Which biaxial strain in the (0001) plane gives Si4GeSn3 (R3m) the mean nearest-neighbour distance we want?

The task is to find the biaxial strain in the (0001) plane at which Si4GeSn3 (R3m) has a mean nearest-neighbour distance of 2.4809 Å, within 0.0010 Å. I use PBEsol in VASP for the calculations. I can only run the calculations at -1.6, -0.8, 0, +0.8 and +1.6 %, so the answer must be picked from these settings.

I begin with 0 %, which yields 2.4887 Å. The value so far is too high. Since stretching a crystal usually moves its atoms apart, I know which side to search on, and I try -0.8 % next. It gives 2.4814 Å. Close enough: the search finishes here, after two runs in total.